This section searches for the biaxial strain in the (001) plane at which AlGa4InSb6 (Cm) has a volume per atom of 29.93 Å³, within 0.10 Å³. The runs use PBE in VASP 6.6.1. Results are available for -3, -1.5, 0, +1.5 and +3 %, and nowhere in between.

Starting at 0 % gives a value of 31.10 Å³. It is known that stretching a crystal usually gives it more volume. With the current value too high, the next setting is −3 %, and it gives 29.94 Å³. That result is close enough to 29.93 Å³, and the search stops after two runs.